Mean nearest-neighbour distance of SiC (P3m1) as a function of pressure

This section determines the pressure for which the mean nearest-neighbour distance of SiC (P3m1) is 1.880 Å within 0.001 Å. All runs use CHGNet 0.3.0 in the chgnet package. Runs are available at 0, 2.5, 5 and 7.5 GPa and at no intermediate or further settings.

At 0 GPa, the first calculation gives 1.896 Å. Because pressure usually brings the atoms closer together, a value that is too high indicates which side to search. The next setting was 5 GPa, and the result was 1.880 Å. The result is within the tolerance, which ends the search. In total, two runs were needed.